We want to find the biaxial strain in the (100) plane at which BiVO4 (I4_1/amd) has an effective hole mass of 0.704 mₑ, allowing a tolerance of 0.006 mₑ. The calculations use PBEsol in VASP. We were able to run the calculations at -1.6, -0.8, 0, +0.8 and +1.6 %, and at no other settings.

Starting at 0 %, we obtain 0.756 mₑ. This is too high, and a single run does not show which way to go. A second run at +0.8 % gives 0.788 mₑ.

A straight line through the last two runs reaches the target at about −1.30 %. The nearest available setting is −1.6 %, which gives 0.701 mₑ. This lies within the tolerance, which completes the search.

For reference, every run from the preceding steps is collected here in chronological order.

| strain (%) | hole mass (mₑ) |
|---|---|
| 0 | 0.756 |
| 0.8 | 0.788 |
| −1.6 | 0.701 |